Runs with PBE+D3(BJ) in VASP were carried out on TaNbW2Se8 (P-6m2) to find the strain along [11-20] under uniaxial stress that gives a volume per atom of 20.494 Å³, within 0.010 Å³. Only the settings -1.5, -1, -0.5 and 0 % are available for the runs.

A first run was made at 0 %, giving 20.559 Å³. It is known that stretching a crystal usually gives it more volume. As the current value is too high, -0.5 % is chosen for the next run, and a value of 20.491 Å³ is obtained. As the target is reached within the tolerance, the search is stopped. Two runs were made in all. Interpolation between the runs places the exact value of 20.494 Å³ at about -0.478 %.